Let us find, among 14 crystals that contain zinc, one whose band gap is 3.07 eV within 0.10 eV. We calculate the candidates one by one with PBE0@PBE in GPAW. A relaxation with PBE provided the crystal structures for these calculations. To guide the choice, we use the mean atomic mass, which is known for all candidates:

| candidate | structure | mean atomic mass (u) |
|---|---|---|
| MgZnSiO4 | Imma | 26.0 |
| ZnCd4Te5 | Imm2 | 115.3 |
| ZnSnO3 | C2/m | 46.4 |
| MgZnS2 | Pmc2_1 | 38.5 |
| ZnSnO3 | R-3 | 46.4 |
| ZnCd5Se5S | Pm | 87.9 |
| Zn2Pb4Te5Se | Pm | 139.7 |
| HfZn2SiO6 | R3 | 43.3 |
| K4ZnAs2 | R-3m | 53.1 |
| Zn4TeS3 | Amm2 | 60.7 |
| Y4MgZnSe8 | F-43m | 76.9 |
| Sr2ZnS3 | Pnma | 56.1 |
| MgZn2O3 | P3m1 | 33.8 |
| Zn2Be2TeSe3 | Pmm2 | 64.2 |

This trend holds for crystals that contain zinc in earlier results: a higher mean atomic mass mostly comes with a smaller band gap. It helps us decide which candidate to try. As a first try we take Sr2ZnS3. The calculated band gap is 4.19 eV. Since the result exceeds the target, the next candidate has a higher mean atomic mass. This is Y4MgZnSe8 (76.9 u), which gives 2.26 eV. Drawing a straight line through the last two points, we expect the target near a mean atomic mass of 68.2 u. The closest candidate left is Zn2Be2TeSe3, at 64.2 u. Its result is 3.10 eV. That matches the target of 3.07 eV, so the search ends with this crystal.